At what biaxial strain in the (010) plane is the volume per atom of GaInAsP (Cm) equal to 24.579 Å³, within 0.050 Å³? WC calculations in SIESTA give the answer. Calculations can be done at -3, -2, -1 and 0 % and at no other setting.

The first run, at −3 %, gives 23.635 Å³.
The value so far is too low. Since stretching a crystal usually gives it more volume, the next setting is −2 %. It gives 23.934 Å³.
By a straight line through the last two points, the target lies at about +0.2 %. 0 % is the nearest setting and gives 24.568 Å³.
That result is close enough to 24.579 Å³. The search stops after three runs.

The runs, in the order in which they were carried out, are as follows.

```
strain (%),volume per atom (Å³)
-3,23.635
-2,23.934
0,24.568
```